This work finds, by PET-OMAD-S calculations with UPET, the biaxial strain in its plane for which the mean nearest-neighbour distance of Nb5S8 (single layer) equals 2.474 Å to within 0.001 Å. Runs are available at 0, +0.8, +1.6 and +3.2 % and at no intermediate values.

Starting from 0 %, the result is 2.454 Å. At this stage the result is too low. It is known that stretching a crystal usually moves its atoms apart. The search therefore moves to +0.8 %, which yields 2.459 Å.

Following a straight line through the latest pair of runs points to roughly +3.20 %. The calculation at +3.2 % returns 2.475 Å. Since this matches the target of 2.474 Å within the tolerance, no further runs are needed.